Among 12 crystals of three elements, the one with a minimum direct gap of 2.797 eV, within 0.080 eV, is sought. The minimum direct gap is calculated for one candidate at a time, with LDA in GPAW. Earlier work provides volume per atom for each candidate, as listed in the following table.

| candidate | volume per atom (Å³) |
|---|---|
| Ga4As3P (I-42m) | 21.733 |
| Hf3TiO8 (Pmm2) | 11.666 |
| SiGeS4 (I-4) | 21.419 |
| NbCu3Se4 (P-43m) | 20.945 |
| CdSnO2 (I4mm) | 17.121 |
| GaBiO3 (P6_3/mmc) | 13.202 |
| ScGaO3 (R3m) | 11.164 |
| Ga4Se3S (P3m1) | 22.777 |
| HfTiO4 (Cmmm) | 11.131 |
| LiMgN (half-Heusler) | 9.878 |
| Zn2CdS3 (I-4m2) | 20.104 |
| ScInSe3 (P6_3/mmc) | 25.334 |

Earlier results for crystals of three elements show that those with a larger volume per atom mostly have a smaller minimum direct gap. This is used to guide the choice.

First, Zn2CdS3 is calculated. The result is 1.568 eV. This is too low. So a crystal with a smaller volume per atom is taken next: Hf3TiO8, with 11.666 Å³. It gives 2.844 eV. The crystal sought has therefore been found.